The aim is to find, among 10 crystals that contain yttrium, one whose formation energy is −3.172 eV/atom within 0.100 eV/atom. Candidates are done one at a time, with PBEsol in the unnamed plane-wave code. For each candidate, the volume per atom is already known from earlier calculations. The values follow.

| candidate | structure | volume per atom (Å³) |
|---|---|---|
| La2YAlO6 | P4/mmm | 13.213 |
| YSc2Ga2N5 | I-4m2 | 13.650 |
| Y3TiCd5Si6 | P31m | 21.456 |
| PrYO2F2 | R3m | 13.726 |
| LuYAl4C4 | P4/m | 14.691 |
| YZn2Si2 | P-3m1 | 18.818 |
| YCu5 | P6/mmm | 14.274 |
| Y2Sc5AlN8 | P4/mmm | 11.717 |
| YNi2Si2 | I4/mmm | 14.555 |
| YCuO2 | P6_3/mmc | 15.049 |

Among crystals that contain yttrium, those with a larger volume per atom mostly have a higher formation energy. Earlier results show this. The search uses it.

First comes YZn2Si2, with a formation energy of −0.311 eV/atom.

Since this exceeds the target, the search moves to a smaller volume per atom. La2YAlO6 has 13.213 Å³ and gives −3.143 eV/atom.

This crystal meets the target of −3.172 eV/atom. The search stops here.